Which thickness of a film with (010) faces brings the mean nearest-neighbour distance of W2MoSi4Ge2 (Imm2) to 2.583 Å? We accept results within 0.003 Å. Each run is done with SevenNet at the SevenNet-l3i5 level. The list of possible settings is fixed: 4.9, 9.8, 14.7 and 19.6 Å. Runs at other settings are not possible.

We start at 14.7 Å. The result is 2.566 Å. The value is below the target. To find the direction, a second run is made at 9.8 Å. The result is 2.523 Å. The direction was wrong. The next run is at 19.6 Å, on the other side, and it gives 2.583 Å. That is close enough to 2.583 Å. We stop after three runs.